**Search over share of Te replaced by Se for a target density in ZnCd3Te4 (P-43m)**

The question is at which share of Te replaced by Se the density of ZnCd3Te4 (P-43m) reaches 5.50 g/cm³, within 0.01 g/cm³. Calculations with PBE in VASP answer it. Runs are available only at 0, 25, 50, 75 and 100 %.

Run one is at 75 % and gives 5.37 g/cm³. The result is too low. To learn the direction, a second run is made at 50 %. It gives 5.42 g/cm³. From a straight line through the last two runs, the target lies at about 10 %. At 0 %, the nearest setting, the result is 5.50 g/cm³. This value lies close enough to the target of 5.50 g/cm³. The search is complete.

The table below lists all runs described above, in the order in which they were made.

```json
[
  {"share replaced (%)": 75, "density (g/cm³)": 5.37},
  {"share replaced (%)": 50, "density (g/cm³)": 5.42},
  {"share replaced (%)": 0, "density (g/cm³)": 5.50}
]
```